Finding the pressure at which Ti2AlAuO6 (Pmm2) attains a chosen band gap

Using LDA+U in SIESTA 5.4.2, I searched for the pressure at which the calculated band gap of Ti2AlAuO6 (Pmm2) equals 0.903 eV to within 0.030 eV. For the geometries, I used structures relaxed beforehand with a different method, PBEsol. Calculations can be carried out only at the following settings: 0, 5, 10 and 15 GPa.

I began at 0 GPa and obtained 1.424 eV. Starting from an extreme setting gave a value that was too high. With every remaining setting on one side, 5 GPa was tried next, and the result was 1.057 eV. The last step moved in the right direction but not far enough, so I went on to 10 GPa, which gave 0.913 eV. With this value inside the tolerance, I stopped the search after three runs in total.